# Locating the strain along [110] under uniaxial stress at which Si (I4_1/amd) attains a given Fermi velocity

At what strain along [110] under uniaxial stress does the Fermi velocity of Si (I4_1/amd) reach 13.032 ×10⁵ m/s, within 0.006 ×10⁵ m/s? We answer this with r2SCAN calculations in VASP 6.6.1. Runs are limited to -2.4, -1.2, 0, +1.2 and +2.4 %, and no intermediate settings are available.

Starting at 0 %, we obtain 13.086 ×10⁵ m/s. This is too high, and a single run does not show which way to go, so a second run is made at +2.4 %. It gives 13.205 ×10⁵ m/s. A straight line through the last two runs reaches the target at about −1.1 %. The nearest available setting is −1.2 %, which gives 13.048 ×10⁵ m/s. The change was in the right direction but too small, so we move further to −2.4 % and obtain 13.033 ×10⁵ m/s. This lies within the tolerance, and the search is complete after four runs in total.

A summary of these runs, in the order in which they were performed, is given in the following table.

| strain (%) | mean Fermi velocity (×10⁵ m/s) |
|---|---|
| 0 | 13.086 |
| 2.4 | 13.205 |
| −1.2 | 13.048 |
| −2.4 | 13.033 |